To find which of 10 crystals of space group Cm that contain nitrogen has a minimum direct gap within 0.10 eV of 0.86 eV, I calculated the candidates in turn with PBE, using Quantum ESPRESSO. The crystal structures I started from were relaxed with PBEsol.

I already had the mean atomic mass for all of them:

| candidate | mean atomic mass (u) |
|---|---|
| AlB3PN3 | 16.55 |
| AlBN2 | 16.45 |
| YAl2Ga2InN6 | 40.10 |
| GaAl3N4 | 25.84 |
| ScGa5N6 | 39.80 |
| Y2Sc2InN5 | 45.26 |
| InB2SbN2 | 47.70 |
| KNO2 | 21.28 |
| Y2Sc2GaN5 | 40.75 |
| GaAlN2 | 31.18 |

From what we already know about crystals of space group Cm that contain nitrogen, a smaller minimum direct gap usually comes with a higher mean atomic mass. That guided the next pick.

For ScGa5N6, my first calculation, I got 2.22 eV.

The result exceeded the target, and a candidate with a higher mean atomic mass was chosen, InB2SbN2 at 47.70 u. This gave 0.38 eV.

From a linear estimate based on the last two results, the target should be near a mean atomic mass of 45.64 u. The closest remaining candidate is Y2Sc2InN5, at 45.26 u, which gave 1.47 eV.

After three runs, I have to stop the search without a match. Going by the results so far and the rule I used to pick candidates, the crystal we want should have a mean atomic mass between 45.26 u and 47.70 u, but none of the candidates I haven't tried yet falls in that range. The closest I got was InB2SbN2's, at 0.38 eV.